### Finding the biaxial strain in the (0001) plane that gives BN (P-6m2) the wanted band gap

At what biaxial strain in the (0001) plane does BN (P-6m2) reach a band gap of 4.293 eV, within 0.008 eV? To find out, I run calculations with LDA in CP2K. The setup allows runs at -1, 0, +1 and +2 %, with no settings in between or beyond these.

The run at +2 % comes out at 4.136 eV. The value from the first run, taken at an end of the range, was too low. The settings left to try all lie on the same side of it. Of these, +1 % is next, with a result of 4.188 eV. The straight line through the two latest points crosses the target at roughly -1.0 %. At -1 %, the nearest setting, the value is 4.293 eV. The result is within the tolerance, so no further runs are needed. The search took three runs in total.